The task: find the share of Cl replaced by I at which the effective electron mass of CsPbCl3 (cubic perovskite) comes to 0.195 mₑ, within 0.002 mₑ. The runs use r2SCAN in VASP 6.6.1. Only a limited set of settings is available. It consists of 0, 33.3, 66.7 and 100 %.

Run one is at 66.7 %. It yields 0.191 mₑ. Below target. To learn which way to move, a second run is made at 100 %. It gives 0.182 mₑ. That step went the wrong way. So 33.3 %, on the other side, comes next. It gives 0.195 mₑ. The result matches 0.195 mₑ within the tolerance. We stop here.

Below, the same runs are shown as a table, from first to last.

| share replaced (%) | electron mass (mₑ) |
|---|---|
| 66.7 | 0.191 |
| 100 | 0.182 |
| 33.3 | 0.195 |